In this protocol the band gap of 14 crystals that contain scandium is calculated one crystal after the other with r2SCAN in GPAW until one of them reaches 1.39 eV within 0.20 eV.

To guide the search, we use the mean atomic mass, which is known for each candidate and is shown below.

```
candidate             structure  mean atomic mass (u)
ScGeBiTe4                 I-4m2                 119.6
ScNiSb             half-Heusler                  75.1
LuScSiGeO7                   P1                  39.3
MgScSe2I                  I-4m2                  70.8
ScAsO4                 I4_1/amd                  30.6
MgSc2PbO6                  Imm2                  41.7
ScTi2AuO6                 I-42m                  43.4
Y2Sc4Al3InN10              C2/m                  34.7
ScGa5N6                    P3m1                  39.8
Sc2AsPO8                  I-4m2                  27.0
ScInO3         cubic perovskite                  41.6
Na3ScBr4F2               I4/mmm                  47.2
YScAsTe                      Cm                  84.1
KScSn2O6                   Amm2                  41.7
```

The choice of candidate follows a trend seen in earlier results for crystals that contain scandium: where the mean atomic mass is higher, the band gap is mostly smaller.

We begin with MgSc2PbO6, and the calculation gives 0.99 eV. Because the last result is too low, we move to Y2Sc4Al3InN10, whose mean atomic mass of 34.7 u is lower. The calculation yields 1.43 eV. Since the value falls inside the tolerance, the search ends here with this crystal as the one sought.